The strain along [100] under uniaxial stress needed for a given volume per atom of In2SbN (Cm)

For In2SbN (Cm), the question is which strain along [100] under uniaxial stress gives a volume per atom of 22.842 Å³, with a tolerance of 0.020 Å³. The runs use PBEsol in Quantum ESPRESSO. Calculations are available only at -3.6, -2.4, -1.2 and 0 %.

The search begins at 0 %, which gives 23.160 Å³. So far the value is too high. It is known that stretching a crystal usually gives it more volume, and this points to -2.4 % as the next setting. The calculation there gives 22.943 Å³.

A straight line through the last two runs reaches the target at about -3.5 %. The nearest available setting is -3.6 %, which gives 22.834 Å³. The target is reached within the tolerance, and the search finishes here.